For Zn5CdO6 (Cm), the mean nearest-neighbour distance should reach 2.0169 Å, within 0.0009 Å. The task is to find the biaxial strain in the (100) plane at which this happens. Each run is a PBE calculation in GPAW. We were limited to runs at 0, +0.8, +1.6 and +2.4 %.

I started at 0 %. This gives 2.0096 Å.
So far the result is too low. Since stretching a crystal usually moves its atoms apart, the next setting should be +0.8 %. The run with +0.8 % gives 2.0142 Å.
A straight line through the last two runs reaches the target at about +1.27 %. The nearest available setting is +1.6 %. It gives 2.0188 Å.
The settings +0.8 % and +1.6 % are neighbours. The target of 2.0169 Å lies between their results. Neither result is within the tolerance. The closest one is +1.6 %, with 2.0188 Å. A straight line between the two results reaches the target at about +1.27 %.